The search covers 10 crystals of four elements and looks for a formation energy of -0.65 eV/atom, allowing 0.04 eV/atom. Candidates are calculated singly with PBEsol, using the unnamed code. The mean atomic mass of every candidate is already known and is listed in the table below.

| candidate | structure | mean atomic mass (u) |
|---|---|---|
| Mn2GaCo4Sn | R-3m | 67 |
| BaCaW2S8 | I-4 | 67 |
| ZrNbW2Si4 | Pm | 83 |
| Al3CoNiRh | P4mm | 50 |
| SmCoPF | P4/nmm | 65 |
| TiV3Al2C2 | P3m1 | 35 |
| SnPb2SeS2 | I4mm | 113 |
| Cd2Sn2Sb3P | C2 | 107 |
| Mg2Pb2As3P | R3m | 90 |
| CaMnPBr | P4/mmm | 51 |

Among crystals of four elements, earlier results show that those with a higher mean atomic mass mostly have a higher formation energy. This guides the choice of the next candidate.

Beginning with ZrNbW2Si4, the workflow obtains a formation energy of -0.42 eV/atom. Since the result lies above the target, a crystal with a lower mean atomic mass is taken next: Mn2GaCo4Sn, at 67 u, which gives -0.16 eV/atom. Against the rule of thumb, the result for Mn2GaCo4Sn lies further from the target than before, so the mean atomic mass does not account for everything. The search proceeds. With the last result too high, Al3CoNiRh is chosen next for its lower mean atomic mass of 50 u. Its calculation gives -0.78 eV/atom. Drawing a straight line through the two most recent results places the target near a mean atomic mass of 54 u. The nearest remaining crystal is CaMnPBr, at 51 u, which yields -0.63 eV/atom. The calculation for CaMnPBr gives -0.63 eV/atom, which meets the target. In total, four runs were needed.